Aim: find which of 13 crystals that contain zinc reaches a formation energy of -0.816 eV/atom, give or take 0.090 eV/atom. Method LDA, program VASP, one crystal at a time.

Earlier calculations give the following mean nearest-neighbour distance for the candidates:

<table>
<tr><th>candidate</th><th>structure</th><th>mean nearest-neighbour distance (Å)</th></tr>
<tr><td>MgZnCd4Se6</td><td>Pm</td><td>2.5282</td></tr>
<tr><td>HfZn6W</td><td>P4/mmm</td><td>2.6872</td></tr>
<tr><td>ZnCd3Se4</td><td>Cm</td><td>2.5128</td></tr>
<tr><td>MgZn3Be2Se6</td><td>P31m</td><td>2.3100</td></tr>
<tr><td>CsZn2Al2</td><td>I4/mmm</td><td>2.8126</td></tr>
<tr><td>ZnIn2Se2S2</td><td>Cmm2</td><td>2.3926</td></tr>
<tr><td>ZnCuGe2O6</td><td>R3</td><td>1.8888</td></tr>
<tr><td>Zn5Cd3O8</td><td>Amm2</td><td>1.9988</td></tr>
<tr><td>CaZnO2</td><td>P-4m2</td><td>2.0551</td></tr>
<tr><td>ZnCdO2</td><td>P-4m2</td><td>2.0358</td></tr>
<tr><td>CsZnBAsPO8</td><td>P1</td><td>1.6768</td></tr>
<tr><td>Cs2ZnS2</td><td>Ibam</td><td>2.7679</td></tr>
<tr><td>ZnCu</td><td>R-3m</td><td>2.5467</td></tr>
</table>

For crystals that contain zinc, earlier results suggest that the formation energy is mostly higher where the mean nearest-neighbour distance is larger. I pick candidates on that basis.

1. Run 1 is ZnIn2Se2S2, giving -0.632 eV/atom.
2. That is above the target. I move to a smaller mean nearest-neighbour distance and take MgZn3Be2Se6 (2.3100 Å), which gives -0.791 eV/atom.

It matches -0.816 eV/atom within the tolerance, so this is the crystal I wanted.